Calculations with PBEsol, performed in the unnamed code, are used to find the biaxial strain in the (001) plane at which SiGe (zinc blende) has a minimum direct gap of 1.708 eV, allowing a deviation of 0.010 eV. Calculations are available only at the settings -1, -0.5, 0, +0.5 and +1 %.

A first calculation at 0 % gives a value of 1.624 eV. The first result falls short of the target. To learn which way the value changes, a second run is made at +0.5 %, and it yields 1.517 eV. The last two results, joined by a straight line, point to about -0.39 %. Since the nearest available setting is -0.5 %, the next run is made there. It gives 1.665 eV. From the last two runs, a linear estimate puts the target at roughly -0.79 %. At -1 %, the nearest setting available, the result is 1.705 eV. The result falls within the tolerance, which ends the search after four runs.

Each run mentioned above appears in the table below, listed in the order of its calculation.

| strain (%) | minimum direct gap (eV) |
|---|---|
| 0 | 1.624 |
| 0.5 | 1.517 |
| -0.5 | 1.665 |
| -1 | 1.705 |